**A crystal of required mean nearest-neighbour distance, sought among crystals of space group R-3**

The 10 crystals of space group R-3 considered here are calculated one at a time with PET-MAD-S 1.6+D3(BJ) in UPET, until one gives a mean nearest-neighbour distance of 2.9803 Å within 0.0400 Å. For all candidates the mean atomic mass is available in advance:

| candidate | mean atomic mass (u) |
|---|---|
| LiAsCl6 | 36.8 |
| NaTaO3 | 50.4 |
| Sr3WO6 | 54.3 |
| MgGeO3 | 29.0 |
| Li8TiO6 | 13.3 |
| SbI3 | 125.6 |
| Li8PbO6 | 23.9 |
| MgSiO3 | 20.1 |
| LaI3 | 129.9 |
| InGeTe3 | 114.0 |

Among crystals of space group R-3, a higher mean atomic mass has mostly gone with a larger mean nearest-neighbour distance in earlier results, and the choice is guided by this.

Starting with Li8TiO6, one obtains 1.9016 Å. The result falls short of the target. The next candidate is therefore InGeTe3, whose mean atomic mass is higher at 114.0 u, and it yields 2.6277 Å. The value lies below the target, so LaI3, whose mean atomic mass of 129.9 u is higher, is calculated next, giving 3.1698 Å. A linear estimate from the last two results places the target near a mean atomic mass of 124.3 u. The closest remaining candidate is SbI3, at 125.6 u, which yields 3.0023 Å. As the value meets the target of 2.9803 Å within the tolerance, the search ends with this crystal.